We search 11 films with (100) faces that contain silver for a surface energy of 2.7 J/m², within 0.1 J/m², calculating one candidate at a time with PET-MAD-S 1.6 in UPET.

Earlier calculations provide the mean nearest-neighbour distance for each of the candidates, which we collect in the table below.

| candidate | crystal structure | film | mean nearest-neighbour distance (Å) |
|---|---|---|---|
| TiAg4S4(100) | I-42m | 5.9 Å | 2.3574 |
| Hf4CuAg(100) | C2/m | 22.7 Å | 2.8419 |
| LiAg3Cl4(100) | C2/m | 12.8 Å | 2.5910 |
| AlAg(100) | P2/m | 13.5 Å | 2.6987 |
| Al2CuAg(100) | Imm2 | 5.8 Å | 2.5169 |
| Ag3Pd(100) | Pnnm | 5.0 Å | 2.7814 |
| AgSbS(100) | Pnma | 12.3 Å | 2.4510 |
| AgAu3(100) | I4/mmm | 8.1 Å | 2.8681 |
| Ag2S(100) | P4_32_12 | 8.9 Å | 2.4511 |
| Ag2HgSiTe4(100) | I-42m | 6.3 Å | 2.5723 |
| CuAgO(100) | P4_322 | 8.8 Å | 1.9093 |

Within films with (100) faces that contain silver, those with a larger mean nearest-neighbour distance have in earlier results mostly shown a higher surface energy, so the mean nearest-neighbour distance serves as a guide when choosing among the candidates. Beginning with CuAgO(100), we find a surface energy of 0.9 J/m². That is too low, so the next candidate should have a larger mean nearest-neighbour distance: LiAg3Cl4(100), with 2.5910 Å, which gives 0.4 J/m². The result for LiAg3Cl4(100) moved away from the target, against the rule of thumb, so the mean nearest-neighbour distance is not all that counts. The search continues nonetheless. Since the result is below the target, we turn to a crystal with a larger mean nearest-neighbour distance, namely Hf4CuAg(100) (2.8419 Å). It gives 2.7 J/m². We have therefore found the crystal in question and can stop here.